Using PET-OMat-S in UPET, we calculate the maximum zone-centre phonon frequency without LO shift of 11 crystals that contain cobalt one by one until one reaches 504.82 cm⁻¹ within 10.00 cm⁻¹.

Each candidate's mean atomic mass is known beforehand:

```
candidate             mean atomic mass (u)
CoPd2Si6 (I4/mmm)                    48.92
Ti3NbCo12 (Cmmm)                     58.98
MnCo2Ni (Pmm2)                       57.87
Co2IrSi6 (P-3m1)                     53.18
Ti4Al3CoCu8 (P4/mmm)                 52.48
Co2Cu2SbAs (P4mm)                    73.61
TiCoF6 (P4/mmm)                      27.60
MnCoNi2 (C2/m)                       57.81
ZrTiCo4Si4 (C2/m)                    48.72
TiNbCo4 (Pmma)                       62.75
In3CoCu (P3m1)                       93.39
```

Earlier results for crystals that contain cobalt show that those with a higher mean atomic mass mostly have a lower maximum zone-centre phonon frequency without LO shift. This guides the choice. In3CoCu comes first and gives 199.35 cm⁻¹. Below target. The next candidate, Ti4Al3CoCu8, has a lower mean atomic mass of 52.48 u and gives 276.95 cm⁻¹. Too low. We move to a lower mean atomic mass and take TiCoF6 (27.60 u), which gives 610.94 cm⁻¹. The result is above the target, so the next candidate has a higher mean atomic mass. ZrTiCo4Si4, at 48.72 u, gives 504.10 cm⁻¹. The target of 504.82 cm⁻¹ is met, and the search ends with this crystal.